This section looks among 9 point defects in crystals that contain tungsten for one whose substitution energy lies within 0.070 eV of 1.246 eV. Each candidate was calculated in turn with SevenNet-l3i5 in SevenNet 0.13.0. Earlier calculations give the change in volume per atom for every candidate, as shown below.

| candidate | crystal structure | defect | change in volume (%) |
|---|---|---|---|
| W2B | I4/mcm | Nb-doped, cell of 24 atoms | 0.56 |
| VAl2Fe4W | P4/mmm | Zn-doped, cell of 32 atoms | 0.82 |
| W3Si4Ge2 | C2/m | Al-doped, cell of 27 atoms | 0.48 |
| Ta2WMoN4 | P-6m2 | Hf-doped, cell of 32 atoms | 0.12 |
| NbAl6W | Cmmm | Sn-doped, cell of 32 atoms | 1.57 |
| WSiGe | C2/m | As-doped, cell of 36 atoms | 0.07 |
| Nb3W | Fm-3m | Ta-doped, cell of 32 atoms | 0.62 |
| TaWN2 | Pmm2 | Bi-doped, cell of 24 atoms | 2.36 |
| TaCo6W | P4/mmm | Fe-doped, cell of 32 atoms | -0.82 |

Earlier results show a tendency among point defects in crystals that contain tungsten: a larger change in volume per atom mostly goes with a higher substitution energy. This served as a guide for the choice.

I began with Al-doped W3Si4Ge2, which gave -0.235 eV. This is too low, so I turned to a crystal with a larger change in volume per atom: Zn-doped VAl2Fe4W, whose change in volume per atom is 0.82 %. It gave 0.842 eV. To bring the value up, I chose Sn-doped NbAl6W, whose change in volume per atom is larger at 1.57 %. Its result was 1.204 eV. This crystal is the one that was sought, and the search ended after three runs.